Using VASP 6.6.1 with PBE, the bulk modulus is calculated for one candidate at a time, to find which of 13 crystals with the wurtzite structure has a value of 34 GPa, within 4 GPa. The mean nearest-neighbour distance of each candidate is already known from earlier calculations and is listed in the table below.

| candidate | mean nearest-neighbour distance (Å) |
|---|---|
| InN | 2.1843 |
| HgTe | 2.8814 |
| NbN | 1.9822 |
| GaSb | 2.6880 |
| MgO | 1.9900 |
| CuI | 2.6321 |
| InBi | 2.9621 |
| InP | 2.5777 |
| BSb | 2.2803 |
| SiSn | 2.6229 |
| ZnO | 2.0027 |
| GeSn | 2.6861 |
| CdS | 2.5677 |

Among crystals with the wurtzite structure, the bulk modulus has mostly been found to decrease as the mean nearest-neighbour distance becomes larger in earlier results, so this helped decide which candidate to try next. MgO is calculated first, with a result of 115 GPa. The result lies above the target, so InP is tried next, as its mean nearest-neighbour distance is larger (2.5777 Å). It gives 60 GPa. The last two results give a straight line. The target lies at a mean nearest-neighbour distance of about 2.8555 Å. Of the candidates left, HgTe is closest (2.8814 Å). It gives 34 GPa. This matches the target of 34 GPa within the tolerance, so the search among the crystals ends here.